The task: find, among 11 cadmium vacancies, a crystal whose defect formation energy is 5.50 eV, within 0.10 eV. Each candidate gets its own PET-OMat-S+D3(BJ) calculation in UPET 0.3.1.

From earlier calculations, each candidate has the following outward shift of the neighbours:

<table>
<tr><th>candidate</th><th>crystal structure</th><th>defect</th><th>mean outward shift of neighbours (Å)</th></tr>
<tr><td>MgZn2CdO4</td><td>Pm</td><td>Cd vacancy, cell of 31 atoms</td><td>0.07</td></tr>
<tr><td>ZnCd3S4</td><td>P3m1</td><td>Cd vacancy (site 3 of 3), −2.4% biaxial strain in the (0001) plane, cell of 31 atoms</td><td>-0.27</td></tr>
<tr><td>CdHg3Te4</td><td>P-43m</td><td>Cd vacancy, cell of 31 atoms</td><td>-0.40</td></tr>
<tr><td>CdAs2</td><td>I4_122</td><td>Cd vacancy, cell of 23 atoms</td><td>-0.13</td></tr>
<tr><td>Cd6Se5S</td><td>P3m1</td><td>Cd vacancy (site 5 of 6), cell of 35 atoms</td><td>-0.22</td></tr>
<tr><td>Cd8Te6SeS</td><td>Pmm2</td><td>Cd vacancy (next to 2 Se and 2 Te), cell of 31 atoms</td><td>-0.32</td></tr>
<tr><td>CdPbI4</td><td>R-3m</td><td>Cd vacancy, cell of 23 atoms</td><td>0.00</td></tr>
<tr><td>Zn4Cd2Te3S3</td><td>Cm</td><td>Cd vacancy (next to 2 S and 2 Te), cell of 35 atoms</td><td>-0.43</td></tr>
<tr><td>Cd6SeS5</td><td>Cm</td><td>Cd vacancy (site 4 of 6), cell of 23 atoms</td><td>-0.22</td></tr>
<tr><td>Ga2CdO4</td><td>spinel</td><td>Cd vacancy, cell of 27 atoms</td><td>0.03</td></tr>
<tr><td>Zn2Cd2SeS3</td><td>P3m1</td><td>Cd vacancy (site 2 of 2), cell of 31 atoms</td><td>-0.15</td></tr>
</table>

The choice follows a trend seen in earlier results for cadmium vacancies. Those with a larger outward shift of the neighbours mostly have a higher defect formation energy. Our first choice, the Cd vacancy in ZnCd3S4, yields 3.18 eV. Since the value lies below the target, we move to a larger outward shift of the neighbours and take the Cd vacancy in Ga2CdO4, at 0.03 Å. It yields 5.48 eV. So this is the crystal we want. The search takes two runs in total.